We want to find the biaxial strain in the (001) plane at which Cs2IBr (P4/mmm) has a density of 4.333 g/cm³, within 0.005 g/cm³. The runs are done with PBE, using Quantum ESPRESSO. The calculations are limited to a fixed set of settings, namely -1.5, -1, -0.5 and 0 %, and no values in between are available.

Starting at 0 %, we find 4.232 g/cm³. The value so far is too low. Since stretching a crystal usually lowers its density, the next setting should lie on the side this indicates, and so we take −0.5 %, which gives 4.267 g/cm³. From a linear estimate based on the last two runs, the target should lie near −1.44 %. The run at −1.5 %, as close as the settings allow, gives 4.335 g/cm³. The run at −1.5 % gives 4.335 g/cm³, close enough to 4.333 g/cm³, and the search ends after three runs.